We look for a crystal with a maximum atomic spin moment of 4.24 μB, within 0.20 μB, among 12 crystals of space group Cmcm. Each candidate is calculated separately with PBE+U, using VASP 6.6.1. The volume per atom of each candidate is already known from earlier calculations and is listed in the table below.

```
candidate,volume per atom (Å³)
RbNaVO3,15.39
HfMnTlF7,15.69
La3FePbO8,15.73
KNiCuO2,14.86
TiMn2O5,11.89
Ca3EuNi4Ge3,20.01
Gd2Al5Ga,20.59
Gd2Ga9Rh3,17.12
Ba3VF10,15.72
Gd2Al9Ir3,16.97
Eu3Fe2Sn3,26.82
Zr2FeO5,14.06
```

In earlier results for crystals of space group Cmcm, candidates with a larger volume per atom have mostly had a larger maximum atomic spin moment. This is used here to narrow the choice.

The search starts with KNiCuO2. Its calculated maximum atomic spin moment is 1.28 μB.

To raise the value toward the target, we move to a larger volume per atom with Ca3EuNi4Ge3, whose volume per atom is 20.01 Å³. Its result is 6.71 μB.

A straight line through the last two results puts the target at a volume per atom of about 17.67 Å³. Of the crystals left, Gd2Ga9Rh3 comes nearest (17.12 Å³), and it gives 6.92 μB.

The result for Gd2Ga9Rh3 went in the opposite direction to what the rule of thumb suggests, so the volume per atom is not the whole story. We go on with the search. Since the last result is too high, RbNaVO3 is chosen next for its smaller volume per atom of 15.39 Å³. The calculation gives 1.06 μB.

Joining the last two results with a straight line points to a volume per atom of about 16.33 Å³. Among those still untried, La3FePbO8 (15.73 Å³) is nearest, and its result is 4.17 μB.

After five runs, the target is reached: La3FePbO8 gives 4.17 μB, close enough to 4.24 μB.